The task is to find the biaxial strain in the (0001) plane that brings the in-plane stress of Zr6FeTe2 (P-62m) to 5.720 GPa, within 0.600 GPa. Each run uses PBE in VASP. Runs are possible at -3, -1.5, +1.5 and +3 % only.

A first run at +1.5 % returns 3.083 GPa.

So far the result is too low, and more stretching needs more tensile stress. The next run therefore uses +3 % and yields 5.910 GPa. This result is close enough to 5.720 GPa, and the search ends after two runs.